In this part I wanted to find out which of 8 crystals of space group C2 has a band gap of 3.217 eV, within 0.070 eV. I calculated the band gap for one candidate at a time with evGW@r2SCAN in VASP. Before these calculations, I had relaxed the crystal structures with HSE06.

The table below lists the mean atomic mass of each candidate, which was already known.

\begin{tabular}{lr}
\hline
candidate & mean atomic mass (u) \\
\hline
Hf3Si3N8 & 52.3 \\
Cd2Sn2AsP3 & 78.8 \\
Cd2Si2AsP3 & 56.1 \\
MgBe3Ge4P8 & 36.9 \\
Si3Sn3N8 & 39.5 \\
Si3Ge3N8 & 29.6 \\
Cd2Ge2AsP3 & 67.2 \\
Mg3BeGe4P8 & 38.8 \\
\hline
\end{tabular}

I chose the next candidate based on earlier results for crystals of space group C2, where a higher mean atomic mass usually comes with a smaller band gap.

I started with Cd2Ge2AsP3, which gave 1.425 eV. Because the result was too low, I looked for a lower mean atomic mass and chose Hf3Si3N8 at 52.3 u. I got 3.217 eV. This crystal is the one I was looking for, so the search ended there.